Target: a mean nearest-neighbour distance of 2.587 Å for CaMgSi2Ge2 (R3m), give or take 0.002 Å. The setting to find is the strain along [1-100] under uniaxial stress. Calculations are done with PET-MAD-S 1.6 in UPET 0.3.1. The available settings are -4.5, -3, -1.5 and 0 %. There are no runs at any other setting.

Starting point: 0 %, which gives 2.609 Å. Current value: too high. The physics says that stretching a crystal usually moves its atoms apart, so the next setting is -1.5 %, and it yields 2.598 Å. A straight line through the last two runs reaches the target at about -3.0 %. The nearest available setting is -3 %, which gives 2.588 Å. That is within the tolerance, so the search stops here.